For ScInN2 (R-3m) we search for the pressure that gives a lattice parameter c of 15.3842 Å within 0.0080 Å. Each run is a PBEsol calculation in the unnamed plane-wave code. The setup allows runs at 0, 2, 4 and 6 GPa and at nothing in between.

Our first setting is 2 GPa. It gives 15.4939 Å. Our last value was too high, and since pressure usually shortens the lattice parameters, we know where to look next. The run at 6 GPa gives 15.3872 Å. That is close enough to 15.3842 Å to count, so the search ends after two runs.